Screening crystals that contain cobalt by mean nearest-neighbour distance

We want a crystal among 12 crystals that contain cobalt whose mean nearest-neighbour distance is 2.4740 Å to within 0.0200 Å. Each candidate is calculated separately with PBE in SIESTA 5.4.2.

The mean atomic mass of each candidate is already known:

<table>
<tr><th>candidate</th><th>structure</th><th>mean atomic mass (u)</th></tr>
<tr><td>CoNiSi2</td><td>P4/mmm</td><td>43.45</td></tr>
<tr><td>FeCoNi2</td><td>P4mm</td><td>58.04</td></tr>
<tr><td>CoAuSn2</td><td>R3</td><td>123.33</td></tr>
<tr><td>CoO</td><td>P4_2/mmc</td><td>37.47</td></tr>
<tr><td>CoPt</td><td>WC type</td><td>127.01</td></tr>
<tr><td>V2MnCoAs2</td><td>R3m</td><td>60.93</td></tr>
<tr><td>CoIrRuSi6</td><td>I4mm</td><td>57.86</td></tr>
<tr><td>V2MnCoSb2</td><td>R3m</td><td>76.55</td></tr>
<tr><td>V2MnCoP2</td><td>R3m</td><td>46.28</td></tr>
<tr><td>CoRuSi2</td><td>P2_1</td><td>54.04</td></tr>
<tr><td>LaCoO3</td><td>Imma</td><td>49.17</td></tr>
<tr><td>Co2NiSi3</td><td>P-3m1</td><td>43.47</td></tr>
</table>

Among crystals that contain cobalt, a higher mean atomic mass has mostly gone with a larger mean nearest-neighbour distance in earlier results, and the search uses this.

V2MnCoP2 is calculated first and gives 2.3035 Å. The value is too low. Moving to a higher mean atomic mass, we take V2MnCoSb2, whose mean atomic mass is 76.55 u, and obtain 2.4809 Å. The result meets the target, so this crystal ends the search.